Goal: a band gap of 2.45 eV, within 0.10 eV, among 10 crystals of three elements. Method: r2SCANh in VASP, applied to one candidate after another. Before these calculations, all structures had been relaxed with r2SCAN.

The candidates and their known mean atomic mass:

```
candidate	mean atomic mass (u)
Hg2SeS (P3m1)	128.05
TlAsS2 (R-3m)	85.86
NaSrP (half-Heusler)	47.19
AgNbO3 (R-3)	49.75
Ag2SiTe3 (Cmc2_1)	104.44
Ga2In3As5 (C2)	85.85
CsNiI3 (P6_3/mmc)	114.46
HfTiO4 (Pmmm)	48.39
TaNbAs2 (Cm)	105.92
ScCuS2 (P-4m2)	43.16
```

The trend holds within crystals of three elements. Earlier results link a higher mean atomic mass to a smaller band gap in most cases. So the mean atomic mass guides the choice.

The first candidate is TlAsS2. Its band gap comes out as 0.78 eV. The last result is too low. So the next candidate has a lower mean atomic mass: NaSrP, at 47.19 u. It gives 2.53 eV. The target was 2.45 eV. This crystal meets it, so the search stops here.